The study seeks the biaxial strain in the (0001) plane at which TiMnO3 (R3c) has a band gap of 0.597 eV, within 0.010 eV. We run PBEsol in GPAW 26.7.0 to find it. Runs are available at -2.25, -1.5, -0.75 and 0 % and at no other setting.

At 0 %, the first calculation yields 0.803 eV. With the first run at an end setting already too high, the search continues in the one direction left open. It tries -0.75 % and obtains 0.742 eV. From the last two runs, a linear estimate puts the target at about -2.53 %. The run at -2.25 %, the nearest available setting, returns 0.595 eV. The result lies within the tolerance, which ends the search after three runs.

The table that follows summarizes the runs above, ordered as we make them.

| strain (%) | band gap (eV) |
|---|---|
| 0 | 0.803 |
| -0.75 | 0.742 |
| -2.25 | 0.595 |